## Pressure needed for a target lattice parameter c in ZnAu2GeS4 (I-42m)

The question is which pressure brings the lattice parameter c of ZnAu2GeS4 (I-42m) to 11.6665 Å, within 0.0050 Å. It is answered with PBE in VASP. The data set covers 0, 1.5, 3, 4.5 and 6 GPa and no other settings.

The search begins at 0 GPa, with a result of 11.7571 Å. So far the result is too high. We know that pressure usually shortens the lattice parameters. This points to 3 GPa, which gives 11.6828 Å. This is closer, but not close enough. We go further, to 6 GPa. The result is 11.6510 Å. A linear estimate places the target at about 4.5 GPa. So the next run is at 4.5 GPa, which gives 11.6636 Å. That is within the tolerance. In total the search took four runs.